Problem: which of 8 crystals of space group P-6m2 has a minimum direct gap of 3.8 eV, to within 0.1 eV? We calculate the minimum direct gap with r2SCAN in VASP, one candidate at a time. Before starting, it helps to collect what earlier calculations tell us about the formation energy of each candidate:

\begin{tabular}{lr}
\hline
candidate & formation energy (eV/atom) \\
\hline
Sc5GaN6 & -1.78 \\
Ca3ZnO4 & -2.68 \\
Ag2GePbO4 & -0.69 \\
La2ScAlO6 & -3.59 \\
Ag2SiPbO4 & -0.92 \\
Y2Te2S & -1.76 \\
ScAlN2 & -1.65 \\
Ag2SnPbO4 & -0.76 \\
\hline
\end{tabular}

Among crystals of space group P-6m2, a higher formation energy has so far mostly gone with a smaller minimum direct gap. This guides the choice of the next candidate.

For Y2Te2S, the first crystal we calculate, the minimum direct gap is 1.8 eV. The result is below target, so La2ScAlO6, with a lower formation energy of -3.59 eV/atom, is next. It gives 3.8 eV. So this is the crystal we were looking for.